For ZnAlAsSe (R3m), we want to find the share of As replaced by Sb at which the mean nearest-neighbour distance comes to 2.51 Å, within 0.01 Å. We answer this with calculations using PBEsol in the unnamed code. To answer this, we work with a short list of settings: 0, 33.3, 66.7 and 100 %. No other settings can be used for the runs.

Our first calculation is at 66.7 %, and the result is 2.47 Å. The result is lower than we want, but one run cannot tell us the direction to take. We therefore make a second run at 33.3 %, which gives 2.45 Å. That step moved us away from the target. So we turn around and try 100 %, on the other side, which gives 2.51 Å. This is within the tolerance, so we stop. In total the search needed three runs.

Here is a summary of each run in this example, in the same order as they were carried out.

```
share replaced (%)  mean nearest-neighbour distance (Å)
66.7                                               2.47
33.3                                               2.45
100                                                2.51
```